For ZrH2 (I4/mmm), we look for the share of Zr replaced by Ti that brings the lattice parameter a to 3.173 Å, to within 0.020 Å, using PET-OMAD-S calculations in UPET 0.3.1. Runs can be done only at 0, 25, 50 and 100 %, and at no other settings.

We start at 0 %, which gives 3.504 Å. Run one used an extreme setting, and its value was too high. That leaves settings on one side only, and 50 % comes next, giving 3.227 Å. The last step went the right way but not far enough, so the next run goes further, to 100 %. It gives 3.176 Å. That is within tolerance of the target, so the search stops here after three runs.